### Finding the pressure that gives Na2AlBC2 (P-6m2) a desired mean nearest-neighbour distance

Here the question is at which pressure the mean nearest-neighbour distance of Na2AlBC2 (P-6m2) comes to 2.089 Å (within 0.002 Å). Calculations with PBEsol in GPAW 26.7.0 provide the answer. Runs are available at 0, 2, 4 and 6 GPa and at no other settings.

Our first calculation was done at 0 GPa. It yields 2.128 Å. The value so far is too high. Since pressure usually brings the atoms closer together, the next run moved to 2 GPa, which gave 2.113 Å. A straight line through the last two runs reaches the target at about 5.2 GPa. The nearest available setting is 6 GPa, which gives 2.088 Å. This is close enough to 2.089 Å to satisfy the tolerance, and the search stops at this point.